For TaNbN (P3m1), which strain along [0001] under uniaxial stress gives a transverse strain of -0.369 %, within 0.030 %? I find out by running PBE calculations in SIESTA. Keep in mind that the calculations cover just -1, -0.5, +0.5 and +1 %. Values in between were not computed.

I start at +0.5 % and get -0.173 %.

The value so far is too high. Since a crystal that is stretched in one direction usually shrinks across it, I know which side to search on, and I try +1 % next. It gives -0.349 %. That is close enough to -0.369 %, and the search ends.